The band gap of crystals that contain lead: locating a match

The task: find, among 16 crystals that contain lead, a crystal whose band gap equals 0.72 eV to within 0.07 eV. rVV10 calculations in the unnamed plane-wave code handle one candidate at a time.

From earlier calculations we already know the formation energy of every candidate. The table collects these values.

```
candidate	structure	formation energy (eV/atom)
Ga2Pb2Te5	P-3m1	-0.213
SnPbO2	Cm	-1.270
GePbSe3	P3m1	-0.206
HgPb3O4	P4/mmm	-0.912
ZnPbSe2	P3m1	-0.456
SnPb3O4	I4mm	-1.300
Ge2SnPbSe3S	Cm	-0.406
ScPbPCl2	P-6m2	-0.853
PbS	rock salt	-0.700
Pb3TeO6	Cmcm	-1.099
Mg5CdPb6O12	I4mm	-1.673
Pb3SeO6	Cmcm	-1.086
SnPb2I6	P-3m1	-0.956
HgPbSe2	P-6m2	-0.098
Pb2SeS	P4/nmm	-0.630
ZnPbS2	P6_3mc	-0.681
```

Earlier results for crystals that contain lead show that those with a higher formation energy mostly have a smaller band gap. We use this to guide the choice.

First we compute SnPb3O4 and find a band gap of 0.89 eV.

Since the value is too high, we choose Pb3TeO6, with a higher formation energy of -1.099 eV/atom, and obtain 0.81 eV.

Fitting a straight line to the last two results places the target at a formation energy of about -0.873 eV/atom. ScPbPCl2, at -0.853 eV/atom, is the closest of those left, and its result is 0.75 eV.

This meets the target 0.72 eV, so this crystal is the one we look for. The search ends after three runs.